At which strain along [001] under uniaxial stress does the volume per atom of ScTi4TaGa8 (C2/m) reach 16.065 Å³, within 0.010 Å³? Calculations with PET-MAD-S 1.6 in UPET 0.3.1 answer this. At settings other than -3, -2, -1 and 0 %, no runs can be done.

With 0 % as the starting point, the value is 16.292 Å³. Next is −2 %, chosen because stretching a crystal usually gives it more volume and the value so far is too high. It gives 16.137 Å³. A straight line through the last two runs reaches the target at about −2.9 %. The nearest available setting, −3 %, gives 16.064 Å³. This falls within the tolerance, so the search for 16.065 Å³ ends with three runs.